# Biaxial strain in the (10-10) plane required for a target density in Mg4ZnO5 (R-3m)

This record addresses the following question: at which biaxial strain in the (10-10) plane does the density of Mg4ZnO5 (R-3m) reach 4.097 g/cm³, within 0.020 g/cm³? The answer is determined by calculations with rigid-ion Morse in LAMMPS. Calculations are available only at the following settings: -3, -1.5, 0, +1.5 and +3 %.

At 0 %, the initial calculation yields 4.271 g/cm³.

As stretching a crystal usually lowers its density, and the value obtained so far was too high, the search continued with +3 %. The result was 4.102 g/cm³.

This is within the tolerance, and the search ends here.